Which strain along [11-20] under uniaxial stress gives WS2 (P6_3/mmc) a minimum direct gap of 1.762 eV, within 0.010 eV? To find out, we calculate the minimum direct gap with optB86b-vdW in VASP at several settings. The atomic positions and cell shapes come from an earlier relaxation with PBE+D3(BJ). Only the settings -2.4, -1.2, 0, +1.2 and +2.4 % are open to calculation, and no values in between can be tried.

At −2.4 %, the starting point, the result is 1.967 eV. An extreme setting was used first, and it produced a value above what we want. The search can only go one way from there. The next run, with 0 %, gives 1.833 eV. Drawing a straight line through the last two results, we expect the target at roughly +1.3 %. We run at +1.2 %, the closest available setting, and obtain 1.767 eV. This meets the tolerance, and no further runs are needed.